This section looks for the strain along [100] under uniaxial stress that brings the volume per atom of Ba2Fe4P3Br3 (Amm2) to 21.96 Å³ within 0.02 Å³. Each run is a PBEsol calculation in VASP. The available settings are -3, -1.5, 0, +1.5 and +3 %. Nothing in between can be computed.

Starting at +3 %, we obtain 22.23 Å³.

We know that stretching a crystal usually gives it more volume. With the current value too high, that points towards +1.5 %, and the run there gives 22.15 Å³.

From the last two runs, a linear estimate puts the target at roughly -2.1 %. We run at -1.5 %, as close as we can get, and obtain 21.99 Å³.

The direction was right but the step was too small. Going on to -3 %, we get 21.91 Å³.

No available setting hits the target. The settings -3 % and -1.5 % are neighbours, and 21.96 Å³ falls between their results without either coming close enough. The best we have is -1.5 %, which gives 21.99 Å³. Interpolating linearly between them, the target would be reached at about -2.1 %.